Runs with PET-OMat-S in UPET 0.3.1 are used to pin down the biaxial strain in the (111) plane at which the strain normal to the plane of BAs (zinc blende) equals −0.419 %, to within 0.040 %. Worth bearing in mind that runs are limited to -1.6, -0.8, +0.8 and +1.6 %.

At −1.6 % the calculation returns 0.335 %.

+0.8 % was chosen next because a crystal that is stretched in a plane usually gets thinner across it and the last value was too high. It comes out at −0.241 %.

On a straight line through the last two results, the target would lie at about +1.54 %. The nearest setting to hand is +1.6 %. It gives −0.421 %.

With −0.421 % at +1.6 %, the target of −0.419 % is met, and the search ends after three runs.